We run GPAW 26.7.0 with r2SCAN on Rb2S (antifluorite) and change the thickness of a film with (111) faces until the minimum direct gap lands on 2.39 eV, within 0.01 eV. The settings we can actually compute are 4.5, 9, 13.6 and 18.1 Å, and that is the full list.

At 4.5 Å, our first calculation gives 2.31 eV. Starting at an end of the range, we get a value that is too low. That leaves one direction to search in. 13.6 Å comes next and gives 2.39 eV. This one lands close enough to 2.39 eV, inside the tolerance, and the search ends.